**Tuning the maximum zone-centre phonon frequency without LO shift of CdAs2O6 (P-31m) by biaxial strain in the (0001) plane**

The target is a maximum zone-centre phonon frequency without LO shift of 711.5 cm⁻¹ for CdAs2O6 (P-31m), with a tolerance of 1.0 cm⁻¹. We vary the biaxial strain in the (0001) plane and compute each setting with PBEsol in VASP. The setup permits runs at -1.5, -0.75, 0, +0.75 and +1.5 %. No intermediate or further settings enter the calculation.

The first run, at +0.75 %, gives 717.2 cm⁻¹.

The result exceeds the target. We test +1.5 % to learn which way the value moves and get 711.4 cm⁻¹.

The result meets the target of 711.5 cm⁻¹ within the tolerance, so the search stops here.

The runs bracket 711.5 cm⁻¹, and interpolation places it at approximately +1.487 %.